A crystal with a set band gap among films that contain aluminium

The aim is to find, among 12 films that contain aluminium, one with a band gap of 1.36 eV, within 0.09 eV. Candidates are calculated one by one with r2SCAN in VASP 6.6.1. The table lists the mean nearest-neighbour distance for each candidate, taken from earlier calculations.

```json
[
  {"candidate": "Al2GaAsP2(010)", "crystal structure": "Imm2", "film": "7.8 Å", "mean nearest-neighbour distance (Å)": 2.35},
  {"candidate": "AlP(11-20)", "crystal structure": "wurtzite", "film": "7.7 Å", "mean nearest-neighbour distance (Å)": 2.32},
  {"candidate": "AlGa3As3P(010)", "crystal structure": "Cm", "film": "6.0 Å", "mean nearest-neighbour distance (Å)": 2.39},
  {"candidate": "Hf2Al3(100)", "crystal structure": "Fdd2", "film": "9.5 Å", "mean nearest-neighbour distance (Å)": 2.71},
  {"candidate": "TaAlO4(100)", "crystal structure": "C2/m", "film": "5.8 Å", "mean nearest-neighbour distance (Å)": 1.84},
  {"candidate": "AlInSbP(11-20)", "crystal structure": "R3m", "film": "8.5 Å", "mean nearest-neighbour distance (Å)": 2.47},
  {"candidate": "SrAl4(100)", "crystal structure": "I4/mmm", "film": "8.8 Å", "mean nearest-neighbour distance (Å)": 2.80},
  {"candidate": "Al2NiRh(110)", "crystal structure": "P4/mmm", "film": "8.3 Å", "mean nearest-neighbour distance (Å)": 2.47},
  {"candidate": "GaAlN2(010)", "crystal structure": "Cm", "film": "4.7 Å", "mean nearest-neighbour distance (Å)": 1.84},
  {"candidate": "AlGeP(11-20)", "crystal structure": "P3m1", "film": "3.9 Å", "mean nearest-neighbour distance (Å)": 2.31},
  {"candidate": "Sc3AlInN5(010)", "crystal structure": "Imm2", "film": "4.5 Å", "mean nearest-neighbour distance (Å)": 2.14},
  {"candidate": "Al2GaBi3(010)", "crystal structure": "Imm2", "film": "6.7 Å", "mean nearest-neighbour distance (Å)": 2.75}
]
```

Within films that contain aluminium, earlier results indicate that the band gap is mostly smaller where the mean nearest-neighbour distance is larger. This guides which candidate comes next. Candidate one is TaAlO4(100), at 4.83 eV. The value exceeds the target, which points to a larger mean nearest-neighbour distance. Hf2Al3(100), with 2.71 Å, gives 0.00 eV. The value falls short of the target, which points to a smaller mean nearest-neighbour distance. AlGa3As3P(010), with 2.39 Å, gives 0.59 eV. A smaller mean nearest-neighbour distance should raise the result, so Sc3AlInN5(010) (2.14 Å) follows and gives 1.57 eV. Too high, so the search moves to a larger mean nearest-neighbour distance and takes AlGeP(11-20) (2.31 Å), which yields 1.30 eV. The search ends here. This crystal meets the target of 1.36 eV.